At which biaxial strain in the (001) plane does the mean nearest-neighbour distance of LiZnP (half-Heusler) equal 2.436 Å, within 0.002 Å? PBEsol calculations in VASP 6.6.1 are used to answer this. Runs are available at -2, -1, 0, +1 and +2 % and at no intermediate or further settings.

The first calculation is done at 0 % and gives 2.458 Å. It is known that stretching a crystal usually moves its atoms apart. With the current value too high, this points to -1 % as the next setting. The run gave 2.446 Å. From the last two runs, a linear estimate gives roughly -1.8 %. The next run is therefore at -2 %, the nearest possible setting, and gives 2.435 Å. This meets the target within the tolerance. The search stops here, with three runs made in total.